**Finding a prescribed band gap within crystals of space group F-43m**

Which of 11 crystals of space group F-43m has a band gap of 1.46 eV, to within 0.10 eV? To answer this, the band gap is calculated for one candidate at a time, with LDA in GPAW 26.7.0.

Each candidate's formation energy, known from earlier work of this kind, is given in the table that follows.

| candidate | formation energy (eV/atom) |
|---|---|
| GaAlSb2 | −0.145 |
| BaCaScTaO6 | −3.500 |
| ZrInNi4 | −0.453 |
| SnSiO4 | −2.209 |
| Ga5CuSe8 | −0.451 |
| In5CuSe8 | −0.461 |
| BeWO4 | −2.610 |
| Cd2AgSn | 0.136 |
| TiInFeCo | −0.302 |
| BaSrHfTiO6 | −3.595 |
| Al5CuSe8 | −0.799 |

For crystals of space group F-43m, previous results indicate that the band gap is mostly smaller where the formation energy is higher. The search makes use of this when choosing the next crystal.

1. The first candidate is Cd2AgSn, whose band gap comes out as 0.00 eV.
2. Since the value falls short of the target, the next candidate should have a lower formation energy. This is Al5CuSe8, at −0.799 eV/atom, which yields 0.71 eV.
3. From the last two results, a straight line suggests a formation energy of about −1.787 eV/atom. The remaining candidate closest to this is SnSiO4 (−2.209 eV/atom), giving 3.16 eV.

At this point the search stops. To fit, a crystal would need a formation energy somewhere between −2.209 eV/atom and −0.799 eV/atom, as the rule behind the search and the values obtained so far suggest. None of the untried candidates has a formation energy in that interval. The nearest value was 0.71 eV, for Al5CuSe8.